The task: find one of 9 crystals that contain tin whose band gap is 0.48 eV, within 0.10 eV. We calculate candidates one by one with LAK in VASP 6.6.1. The geometries are those relaxed with PBEsol, not with the method used for the values.

The mean atomic mass needs no new calculation. The table shows it for each candidate.

```
candidate           mean atomic mass (u)
Mg2HfSnO6 (R3)                      44.2
Hf2SnPbO6 (P4/mmm)                  77.9
PdPtSiSn (Pmc2_1)                  112.1
SiGe4Sn3 (P-43m)                    84.3
Si5Sn3 (R3m)                        62.1
HfSn3O8 (P2/m)                      55.2
SnGeSiC (P3m1)                      57.9
Si3Ge2Sn (P3m1)                     58.0
Sn2TeO5 (C2/c)                      55.6
```

Earlier data on crystals that contain tin show a trend. Those with a higher mean atomic mass mostly have a smaller band gap. We let this trend guide the search. Candidate one is HfSn3O8. The calculation gives 2.59 eV. Above the target. Next comes Hf2SnPbO6, with a higher mean atomic mass of 77.9 u. It gives 2.67 eV. Here the guide does not hold. Hf2SnPbO6 moves away from the target, so the mean atomic mass is not the whole story. We go on. We need a lower value, so we move to a higher mean atomic mass. PdPtSiSn has 112.1 u and gives 0.00 eV. Below the target. Next comes SiGe4Sn3, with a lower mean atomic mass of 84.3 u. It gives 0.40 eV. This is the crystal we are looking for, so the search ends.